We determine the pressure at which Ba3Ti2SnO9 (P4/mmm) attains a minimum direct gap of 1.98 eV to within 0.01 eV, using WC in SIESTA. No setting other than 0, 4, 8 and 16 GPa can be sampled.

Starting from 16 GPa, the calculation gives 2.06 eV.
The first run used a setting at one end of the available range and gave a value above the target, so only settings on one side remain. The next run, at 4 GPa, gives 2.00 eV.
A straight line through the last two runs reaches the target at about 0.0 GPa. The nearest available setting, 0 GPa, gives 1.98 eV.
The search is complete after three runs, since this value matches the target within the tolerance.